Among 12 crystals that contain lithium, which one has a minimum direct gap of 1.174 eV to within 0.100 eV? We calculate the minimum direct gap with revTPSS in VASP, taking one candidate at a time. The geometries entering these calculations come from an earlier relaxation with PBE.

For every candidate we already know the mean atomic mass, as given in the following table.

| candidate | mean atomic mass (u) |
|---|---|
| Li2WSnO6 (R3) | 41 |
| Li2Nb2PbO7 (I4/mmm) | 43 |
| Li4SeS (R-3m) | 23 |
| LiNbO3 (R-3c) | 30 |
| Li2PbTeO6 (R3) | 44 |
| LiNO2 (Imm2) | 13 |
| Li2SnN2 (P-3m1) | 32 |
| LiAgBrCl (P4/mmm) | 58 |
| LiInTe2 (I-42d) | 94 |
| Li2Al2SiGe3O12 (P1) | 25 |
| Li2IrReO6 (R-3) | 49 |
| Li2SnTeO6 (R3) | 36 |

We know from earlier results that, within crystals that contain lithium, a higher mean atomic mass usually comes with a smaller minimum direct gap, and we let this guide the choice. The first candidate is Li2SnTeO6. Its minimum direct gap is 2.014 eV. This is too high, so the next candidate should have a higher mean atomic mass. We take Li2IrReO6, with a mean atomic mass of 49 u, and obtain 0.493 eV. From a straight line through the two latest results, the target should be near a mean atomic mass of 43 u. The nearest candidate left is Li2Nb2PbO7, at 43 u, with a result of 2.089 eV. A straight line through the last two results puts the target at a mean atomic mass of about 46 u. Of the candidates left, Li2PbTeO6 comes nearest, at 44 u, and it gives 1.243 eV. With this value inside the tolerance, the search is complete after four runs, and this crystal is the one sought.